Among 11 crystals that contain zinc, the aim is to find one with a band gap of 1.82 eV, within 0.10 eV. The band gap is calculated with LDA in SIESTA, one candidate at a time. The geometries used here come from an earlier relaxation with PBE.

The following table gives the known mean atomic mass of each candidate.

| candidate | mean atomic mass (u) |
|---|---|
| MgZnCd2O4 (P3m1) | 47.31 |
| MgZn4O5 (Cm) | 36.58 |
| ZnInCuSb2 (Pmmm) | 97.45 |
| MnZnTe2 (P-3m1) | 93.88 |
| ZnIn6GeN8 (P3m1) | 58.69 |
| ZnCdSn2O6 (R3) | 51.12 |
| MgZnSi2O6 (Pmc2_1) | 24.18 |
| Mg6ZnO7 (R-3m) | 23.09 |
| ZnPd3O4 (Pm-3n) | 56.08 |
| Zn3SnO4 (P3m1) | 47.36 |
| MgZnGe2O6 (Pmc2_1) | 33.09 |

In crystals that contain zinc, the band gap and the mean atomic mass have mostly varied in opposite directions in earlier results. The search relies on this tendency when choosing candidates. Mg6ZnO7 is calculated first. The result is 3.38 eV. Since the result is too high, a candidate with a higher mean atomic mass is chosen. Zn3SnO4 has a mean atomic mass of 47.36 u and gives 0.24 eV. The last two results define a straight line that meets the target at a mean atomic mass near 35.15 u. The candidate MgZn4O5, with 36.58 u, comes closest. The calculation gives 1.19 eV. A straight line through the last two results puts the target at a mean atomic mass of about 29.43 u. Of the remaining candidates, MgZnGe2O6 comes nearest, with 33.09 u. It gives 2.09 eV. The search ends without a match. The results so far and the rule that guided the search put the mean atomic mass of the wanted crystal between 33.09 u and 36.58 u. None of the untried candidates falls in that range. The closest result was that of MgZnGe2O6, at 2.09 eV.